### CdGeSn2O4 (Cm): adjusting pressure to reach a set density

Goal: a density of 6.69 g/cm³ (within 0.03 g/cm³) for CdGeSn2O4 (Cm), reached by changing the pressure. Calculations were done with rev-vdW-DF2 in VASP. Only the settings 0, 1.5, 3 and 4.5 GPa were available for the runs.

The search began at 4.5 GPa. The result was 6.85 g/cm³.

Because pressure raises the density and the last result was too high, the next setting followed directly: 3 GPa. Its run gave 6.70 g/cm³.

This was close enough to 6.69 g/cm³, which ended the search after two runs.